### Search among crystals of space group P4/mmm for a given Debye temperature

The task is to find, among 16 crystals of space group P4/mmm, one with a Debye temperature of 149.06 K within 10.00 K. Candidates are calculated one by one with r2SCAN in GPAW 26.7.0.

Known values of the mean atomic mass for all candidates:

| candidate | mean atomic mass (u) |
|---|---|
| NbRu | 96.99 |
| MnGa2 | 64.79 |
| CaSnPb2 | 143.30 |
| NaLiCl2 | 25.21 |
| Ga2CoIr | 97.65 |
| HgPbTe2 | 165.75 |
| MnAl2 | 36.30 |
| GeSnTe2 | 111.63 |
| LiPb | 107.07 |
| HfTaB2 | 95.27 |
| VIr | 121.58 |
| HfIr | 185.36 |
| TaAl | 103.97 |
| HfAl | 102.74 |
| CoRu2W | 111.23 |
| MnIn2 | 94.86 |

Among crystals of space group P4/mmm, a higher mean atomic mass has mostly gone with a lower Debye temperature in earlier results, and the search uses this as a guide.

First comes Ga2CoIr. Its Debye temperature is 323.06 K. Too high, so the search moves to a higher mean atomic mass. The choice is HgPbTe2, with 165.75 u, which gives 143.94 K. This crystal meets the target of 149.06 K within the tolerance and is the one that was looked for.